### Computational screening of single layers by effective hole mass

Among 10 single layers, we search for one with an effective hole mass of 0.74 mₑ within 0.10 mₑ. Candidates are computed one by one using rev-vdW-DF2 in VASP. The table below lists the band gap of each candidate, known from earlier calculations.

<table>
<tr><th>candidate</th><th>band gap (eV)</th></tr>
<tr><td>CdPTe3</td><td>0.7</td></tr>
<tr><td>MgZnI4</td><td>2.0</td></tr>
<tr><td>ZrPtSe2S2</td><td>0.6</td></tr>
<tr><td>BiSb3Te6</td><td>0.8</td></tr>
<tr><td>GaInS2</td><td>1.9</td></tr>
<tr><td>W2TeS3</td><td>1.6</td></tr>
<tr><td>SnSe2</td><td>0.7</td></tr>
<tr><td>SnS2</td><td>1.5</td></tr>
<tr><td>GeSiO3</td><td>4.2</td></tr>
<tr><td>SnO2</td><td>2.6</td></tr>
</table>

Among single layers, a larger band gap has mostly gone with a larger effective hole mass in earlier results. The choice of candidates follows this trend.

The first candidate, GeSiO3, gives an effective hole mass of 1.72 mₑ. Next is SnO2, whose band gap of 2.6 eV is smaller. Its result is 3.60 mₑ. With SnO2, the rule of thumb based on band gap fails, and the result moves away from the target. The search continues. A smaller band gap is needed, and ZrPtSe2S2 (0.6 eV) is calculated next, returning 0.70 mₑ. With this, the crystal sought is found after three runs.